We asked at which pressure the product of resistivity and mean free path of Be (hcp) reaches 18.88 ×10⁻¹⁶ Ω m², to within 0.05 ×10⁻¹⁶ Ω m², and answered this with PBEsol calculations in GPAW. Runs could be performed only at 0, 4, 8, 12 and 16 GPa.

At 4 GPa, the first calculation yields 19.09 ×10⁻¹⁶ Ω m². The value is above the target. Since one run alone cannot tell us which way to go, we tried 8 GPa next and obtained 18.91 ×10⁻¹⁶ Ω m². This value is close enough to the target of 18.88 ×10⁻¹⁶ Ω m², and no further runs are needed.